Pressure as a control on the volume per atom of Cs2AgBiBr6 (Fm-3m)

This search targets a volume per atom of 31.80 Å³, within 0.20 Å³, for Cs2AgBiBr6 (Fm-3m). The variable is the pressure, and r2SCAN+D3(BJ) calculations in VASP supply each value. Runs are available at 0, 1.5, 3 and 4.5 GPa and at no other settings.

The search starts at 0 GPa, where the result is 35.74 Å³. The current result is too high, and pressure lowers the volume per atom. The next run therefore uses 3 GPa and yields 32.73 Å³. A linear estimate places the target at about 3.9 GPa. Taking the nearest available setting, 4.5 GPa, we obtain 31.67 Å³. The value now falls within the tolerance, which ends the search after three runs.